### Finding the biaxial strain in the (0001) plane at which W2MoS6 (P3m1) reaches a target density

We want the biaxial strain in the (0001) plane at which W2MoS6 (P3m1) has a density of 7.078 g/cm³. A tolerance of 0.030 g/cm³ is allowed. The runs use LDA in GPAW. The available settings are -3, -1.5, 0 and +1.5 %. No other values can be run.

The search begins at 0 %, where the value is 7.127 g/cm³. So far the value is too high. Physics helps here: stretching a crystal usually lowers its density. The next run therefore uses +1.5 % and gives 6.988 g/cm³. No setting meets the target. 0 % and +1.5 % are neighbours, and 7.078 g/cm³ lies between their results. Neither result is within the tolerance. The closest is 0 %, with 7.127 g/cm³. A straight line between the two results reaches 7.078 g/cm³ at about +0.5 %.